Among 12 crystals of the NiAs type, I am looking for one with a mean nearest-neighbour distance of 2.0312 Å, within 0.0300 Å. I calculate the mean nearest-neighbour distance one candidate at a time with WC in SIESTA.

The candidates are listed below with their known values of mean atomic mass.

| candidate | mean atomic mass (u) |
|---|---|
| HgTe | 164 |
| AlSn | 73 |
| PtTe | 161 |
| GeTe | 100 |
| SiC | 20 |
| GaSn | 94 |
| ZnS | 49 |
| MoN | 55 |
| MgSe | 52 |
| InSn | 117 |
| RhBi | 156 |
| GeSn | 96 |

Earlier results for crystals of the NiAs type show that those with a higher mean atomic mass mostly have a larger mean nearest-neighbour distance, and I used this to guide my choice.

First I calculated PtTe, and the mean nearest-neighbour distance is 2.8007 Å. Since the result is too high, I moved to ZnS, whose mean atomic mass is lower at 49 u. The result is 2.5407 Å. The value is above the target. I therefore chose SiC, with its lower mean atomic mass of 20 u, and got 2.0415 Å. With this result, I have found the crystal I was looking for, after three runs.